### Setting the electron affinity of RbBr (rock salt) by thickness of a film with (001) faces

The aim here is to find the thickness of a film with (001) faces at which RbBr (rock salt) has an electron affinity of 1.58 eV, give or take 0.01 eV. Each run uses PBEsol in VASP 6.6.1. For this, the options are 6.8, 10.2, 13.6 and 17 Å, with nothing outside that list.

Run one is at 13.6 Å and comes out at 1.61 eV. That is above the target, and a single run does not show which way to move, so a second run is made at 17 Å. It gives 1.63 eV. That moved away from the target. Turning to the other side, the run at 6.8 Å gives 1.53 eV. The target lies between the results at 6.8 Å and 13.6 Å, so the next run is at 10.2 Å, between the two. It gives 1.58 eV. That falls within tolerance, which finishes the search in four runs.

For reference, the runs described so far are collected below in the order in which they were made.

| thickness (Å) | electron affinity (eV) |
|---|---|
| 13.6 | 1.61 |
| 17 | 1.63 |
| 6.8 | 1.53 |
| 10.2 | 1.58 |